The 10 crystals of space group P2/m considered here are calculated one at a time with LDA in VASP 6.6.1, until one gives an effective electron mass of 0.189 mₑ within 0.020 mₑ. Earlier calculations give the band gap of every candidate, as set out in the following table.

| candidate | band gap (eV) |
|---|---|
| AlInCu2O4 | 1.3 |
| CuSbCl4 | 0.8 |
| ScCdS2Cl | 0.8 |
| CuSbBr4 | 0.7 |
| CuSbI4 | 0.4 |
| ZrHf3O8 | 3.7 |
| Sc2AlInN4 | 1.3 |
| InCdS2Cl | 0.6 |
| MgZnC2N4 | 1.8 |
| K4IBrCl2 | 3.8 |

Earlier results for crystals of space group P2/m show that those with a larger band gap mostly have a larger effective electron mass. This guides the choice of candidate.

1. For K4IBrCl2, the first candidate, the effective electron mass comes out at 0.367 mₑ.
2. The result exceeds the target. The next candidate is therefore MgZnC2N4, whose band gap is smaller at 1.8 eV, and it yields 0.603 mₑ.
3. Contrary to the rule of thumb, MgZnC2N4 lies further from the target, which shows that the band gap is not all that counts. With the result above the target, InCdS2Cl follows, having a band gap of 0.6 eV, which is smaller. Its result is 0.184 mₑ.

With the target of 0.189 mₑ met within the tolerance, the search ends here, after three runs, with this crystal.